We want the lattice parameter a of ScAs (rock salt) at 5.4940 Å, within 0.0070 Å, and need the pressure that gets us there. Method: MACE-MPA-0, program: MACE. The available settings are limited to 0, 2, 4 and 8 GPa, and the answer must be sought among these.

Starting point 8 GPa, result 5.3442 Å.

4 GPa is the next setting to try, since the current value is too low and pressure usually shortens the lattice parameters. It comes out at 5.4109 Å.

The linear estimate says about −1.0 GPa. We ran the nearest available setting, 0 GPa, and got 5.4912 Å.

Close enough to 5.4940 Å, so we're done.